**Selecting among crystals with the rock-salt structure by lattice parameter a**

Which of 13 crystals with the rock-salt structure reaches a lattice parameter a of 5.40 Å, to within 0.06 Å? Candidates are calculated in turn with GFN1-xTB in tblite. The table gives the known mean atomic mass of every candidate.

```
candidate  mean atomic mass (u)
AgI                         117
AgCl                         72
CoSi                         44
BP                           21
AlP                          29
CuBr                         72
BAs                          43
TiC                          30
SiGe                         50
PtSe                        137
VN                           32
BeSe                         44
TiN                          31
```

Within crystals with the rock-salt structure, those with a higher mean atomic mass have mostly shown a larger lattice parameter a in earlier results, and the selection follows this rule.

The search opens with AgI, at 6.14 Å.

Since the result exceeds the target, the next choice is CuBr, whose mean atomic mass of 72 u is lower. It yields 5.42 Å.

This crystal meets the target of 5.40 Å, so the search ends after two runs.